The aim is to find the share of Ga replaced by In at which AlGa3O6 (Cm) has a formation energy of −2.2986 eV/atom, to within 0.0200 eV/atom. Calculations use MACE-MPA-0 in MACE. Only the settings 0, 33.3, 66.7 and 100 % can be used.

The search begins at 66.7 %, which gives −2.1475 eV/atom.

The value is above the target. To find the direction, we run at 0 % and get −2.2873 eV/atom.

This lies within the tolerance. The search stops here, after two runs.